Matching a prescribed density within a set of crystals that contain iron

The question here is which of 14 crystals that contain iron has a density of 12.495 g/cm³, within 0.200 g/cm³. The density is calculated for one candidate at a time with PBEsol in Quantum ESPRESSO 7.5. The mean atomic mass is already known for every candidate and is listed below.

| candidate | structure | mean atomic mass (u) |
|---|---|---|
| Mn3Fe5 | Cmm2 | 55.5 |
| Mn3Ga2Fe3 | Amm2 | 59.0 |
| FeCo2Si | Heusler | 50.4 |
| Fe2CoPt | Pmmm | 91.4 |
| Fe3CoB4 | Pm | 33.7 |
| FeNi2Pd | R3m | 69.9 |
| FeSeS | P2/m | 55.6 |
| Fe2Ni5Pt | P4/mmm | 75.0 |
| Y6Fe3Cu | P-3 | 76.5 |
| FeCoB2 | P2_1/m | 34.1 |
| V6FePt | Pm-3 | 69.6 |
| FeAsCl | Pmn2_1 | 55.4 |
| CaMnFeP2 | I-4m2 | 42.6 |
| FeCuH4 | Cmmm | 20.6 |

Among crystals that contain iron, a higher mean atomic mass has mostly gone with a higher density in earlier results, and the choice of candidates follows this.

A first calculation for FeCo2Si yields 7.840 g/cm³. The result is too low, so the next candidate should have a higher mean atomic mass: Fe2CoPt, at 91.4 u, which gives 12.487 g/cm³. Here the tolerance is met, and this crystal is the one that was looked for.